## Tuning the transverse strain of NaSi (C2/c) through the strain along [001] under uniaxial stress

For NaSi (C2/c), we search for the strain along [001] under uniaxial stress that gives a transverse strain of -0.533 %, within 0.070 %, using PET-OMat-S as implemented in UPET 0.3.1. We compute this quantity only at -2, -1, +1 and +2 %.

The search begins at -2 %, which yields 1.263 %.

Because a crystal that is stretched in one direction usually shrinks across it and the present value is too high, we choose +1 % as the next setting. It gives -0.334 %.

The last step goes the right way but not far enough, so we continue to +2 %, which gives -0.514 %.

The run at +2 % gives -0.514 % and meets the target of -0.533 %, after three runs in total.